We're looking through 12 crystals that contain ruthenium for a net spin moment per atom of 0.488 μB, with a tolerance of 0.030 μB. The net spin moment per atom of each candidate is calculated with vdW-DF-cx in SIESTA 5.4.2 as we go. Just so it's clear where the structures come from, they had been relaxed with PBE beforehand, not with the method used for these values.

So we start from what earlier calculations give for the density of states near the Fermi level of each candidate:

```
candidate	DOS within 0.2 eV of the Fermi level (states/eV per atom)
SrRu2PbO6 (I-42m)	0.611
SrRuO3 (Imma)	0.503
SrRuO3 (cubic perovskite)	0.565
CoRu2 (CdI2 type)	1.462
Ba2VRuO6 (P4/mmm)	0.379
Co2NiRu3 (P-3m1)	1.398
SrRuO3 (I4/mcm)	0.585
La2VRuO6 (P4/mmm)	0.488
Mn3Ru3Ge2 (Amm2)	0.950
Co5NiRu (Cm)	1.486
RuSnPb2O6 (Pmm2)	0.398
Sr2RuSnO6 (I4/m)	0.450
```

Because earlier results for crystals that contain ruthenium show a higher density of states near the Fermi level mostly paired with a larger net spin moment per atom, the density of states near the Fermi level guides which candidate to try. Our first calculation is for SrRu2PbO6, which comes to 0.297 μB. Below the target. Next is Co2NiRu3, whose density of states near the Fermi level is higher at 1.398 states/eV per atom, giving 0.504 μB. Here we have it: this crystal is the one we wanted.